The biaxial strain in the (0001) plane is sought at which MgZnO2 (R3m) has a mean nearest-neighbour distance of 1.9608 Å (tolerance 0.0010 Å). Runs are done with PET-MAD-S 1.6 in UPET. Runs can only be made at the following settings: -1.6, -0.8, 0, +0.8 and +1.6 %.

Starting at 0 %, the result is 1.9674 Å.

Status: the value is too high. It is known that stretching a crystal usually moves its atoms apart. Setting -0.8 % lies on the side this indicates, and its result is 1.9613 Å.

This is within tolerance of the target, and the search ends.